The aim is to find the pressure at which ScGaS3 (P3m1) has a band gap of 2.44 eV, to within 0.01 eV. The runs use G0W0@PBEsol in VASP 6.6.1. Before the calculations, each structure was relaxed with PBE+D3(BJ). The choice is limited to 0, 0.5, 1 and 1.5 GPa. Settings in between can't be run.

We start at 0 GPa and get 2.41 eV.

Too low on the first run, at the edge of the range. Only one direction is left to search. With 0.5 GPa, the result is 2.44 eV. Good enough. The search is finished.